Search over biaxial strain in the (100) plane for a chosen density of CsLuS2O8 (C2/m)

For CsLuS2O8 (C2/m), the biaxial strain in the (100) plane that gives a density of 3.665 g/cm³, within 0.005 g/cm³, is sought with PBE calculations in VASP. Runs can be made at 0, +0.5, +1 and +1.5 % and at no other settings.

The search starts at 0 % and gets 3.706 g/cm³.

It is known that stretching a crystal usually lowers its density. With the current value too high, the next setting is +1 %, giving 3.651 g/cm³.

One side of the target is at 0 %, the other at +1 %. The run at +0.5 %, between them, gives 3.678 g/cm³.

No setting meets the target of 3.665 g/cm³. It lies between the results of the neighbouring settings +0.5 % and +1 %, but neither is within tolerance. The closest is +0.5 %, at 3.678 g/cm³. A straight line between the two results reaches the target at about +0.74 %.